# Search over strain along [0001] under uniaxial stress for a specified band gap of GeS (R3m)

The aim is to establish, by RPBE calculations in PySCF, the strain along [0001] under uniaxial stress at which the band gap of GeS (R3m) equals 0.249 eV to within 0.005 eV. Relaxed structures from PBEsol served as the starting point for these calculations. Only the settings -1, 0, +1 and +2 % are available for calculation.

A first calculation at 0 % yields 0.283 eV.
That is too high. To establish the direction, a second run at −1 % was made, giving 0.246 eV.
That is close enough to the target, and the search stops at this point.